## Which share of Al replaced by Ga puts the lattice parameter a of Zn2Al3InO8 (Cm) where we want it

At what share of Al replaced by Ga does Zn2Al3InO8 (Cm) reach a lattice parameter a of 17.27 Å, to within 0.01 Å? Calculations with PBE in VASP 6.6.1 can settle this. For this one, runs can be done at 0, 33.3, 66.7 and 100 % and nowhere in between.

A first calculation at 100 % comes out at 17.52 Å. Too high on the first try, and that try was already at one end of the range. So the remaining candidates all lie on one side, and the next run uses 66.7 %, giving 17.43 Å.

The linear estimate through the last two runs is about 7 %. Running the nearest setting, 0 %, gives 17.27 Å. That meets the target within the tolerance, and the search ends here.

For reference, here are all the runs described above, in the order they were made:

```
share replaced (%)  a (Å)
100                 17.52
66.7                17.43
0                   17.27
```